# Screening crystals of three elements for a target effective electron mass

Of 13 crystals of three elements, which reaches an effective electron mass of 0.16 mₑ (tolerance 0.03 mₑ)? Each candidate is calculated in turn with LDA in Quantum ESPRESSO. Structures: relaxed with r2SCAN before these calculations.

Minimum direct gap of each candidate, from earlier calculations:

| candidate | structure | minimum direct gap (eV) |
|---|---|---|
| Si2SnC3 | P6_3mc | 2.463 |
| ScIn3N4 | P3m1 | 0.548 |
| MgZn3O4 | Pmc2_1 | 1.263 |
| Zn5SeS4 | I-4m2 | 1.625 |
| HfSiO4 | P-3m1 | 3.794 |
| CsAuBr3 | I4/mmm | 0.626 |
| ZrSnO3 | P4mm | 2.107 |
| ScInN2 | R3m | 1.284 |
| MgCdO2 | Pmmn | 1.577 |
| CsTlF3 | Fm-3m | 2.558 |
| Li2GeS3 | Cmc2_1 | 2.491 |
| ScInO3 | P3m1 | 2.139 |
| NaNO2 | Imm2 | 2.480 |

Guide for the search: in crystals of three elements, earlier results pair a larger minimum direct gap mostly with a larger effective electron mass.

First run on HfSiO4: 0.79 mₑ.

A smaller minimum direct gap should lower the result. Candidate CsTlF3 (2.558 eV) gives 0.59 mₑ.

The result is too high. The next candidate is ZrSnO3, with a smaller minimum direct gap of 2.107 eV. It gives 0.35 mₑ.

Linear estimate from the last two results: minimum direct gap about 1.750 eV. Closest remaining candidate Zn5SeS4 (1.625 eV) gives 0.14 mₑ.

The target was 0.16 mₑ, and this crystal meets it. Search stopped after four runs.